I want to find the pressure at which Zr2TiPb3O9 (Cmmm) has a mean nearest-neighbour distance of 2.0994 Å, within 0.0020 Å. For this, I run PBEsol calculations in VASP. The protocol allows runs at 0, 3, 6 and 12 GPa and at no other settings.

I start at 0 GPa. The result is 2.1086 Å. The result so far is too high. Since pressure usually brings the atoms closer together, I move to 6 GPa, which gives 2.0929 Å. I estimate the target at about 3.5 GPa with a straight line through the previous two runs. Running at 3 GPa, the nearest setting, I obtain 2.1006 Å. With this the target is met, and I close the search after three runs.